This entry records the search for a crystal, among 10 crystals that contain tellurium, with a volume per atom of 30.2 Å³, within 0.7 Å³. The volume per atom is calculated with PBEsol in VASP 6.6.1, one candidate at a time. For all candidates, the mean atomic mass is available in advance, as shown below.

| candidate | structure | mean atomic mass (u) |
|---|---|---|
| Cd5TeS4 | R-3m | 81.79 |
| Cs2HgSnTe4 | I-42m | 136.94 |
| ZnCdHg4Te3Se3 | Cm | 133.32 |
| KYTe2 | R-3m | 95.80 |
| KTe2O6 | Fd-3m | 43.37 |
| Zn2HgTe2S | P3m1 | 103.10 |
| HgSn2Pb2Te5 | P4mm | 149.04 |
| Zn5CdTe6 | Cm | 100.41 |
| Hg4TeS3 | P3m1 | 128.27 |
| Fe2TeC | Pmc2_1 | 62.83 |

Earlier results for crystals that contain tellurium show that those with a higher mean atomic mass mostly have a larger volume per atom. This trend guides the choice of the next candidate. Calculated first, Fe2TeC gives a volume per atom of 12.2 Å³. Too low. The search turns to Cs2HgSnTe4, whose mean atomic mass of 136.94 u is higher, and finds 38.1 Å³. Linear estimation from the two latest results points to a mean atomic mass near 114.34 u. The remaining candidate closest to this is Zn2HgTe2S (103.10 u), for which the result is 27.1 Å³. This lies below the target. With its higher mean atomic mass of 128.27 u, Hg4TeS3 is calculated next and gives 27.7 Å³. With the value too low, ZnCdHg4Te3Se3 is chosen next for its higher mean atomic mass of 133.32 u. The calculation returns 30.5 Å³. This crystal therefore meets the target of 30.2 Å³ within the tolerance and is the one sought.